At which biaxial strain in the (11-20) plane would the mean nearest-neighbour distance of Ca2PI (R-3m) come to 2.8928 Å, within 0.0030 Å? This was determined by PBEsol calculations in VASP. Runs were possible only at the following settings: -2.4, -1.6, -0.8 and 0 %.

The first run, at 0 %, gave 2.9527 Å. At this point the result was too high. It is known that stretching a crystal usually moves its atoms apart. The search therefore moved to −0.8 %, which gave 2.9325 Å. From the last two runs, a linear estimate placed the target near −2.37 %. The nearest available setting, −2.4 %, gave 2.8920 Å. This met the target: at −2.4 % the value was 2.8920 Å, after three runs in total.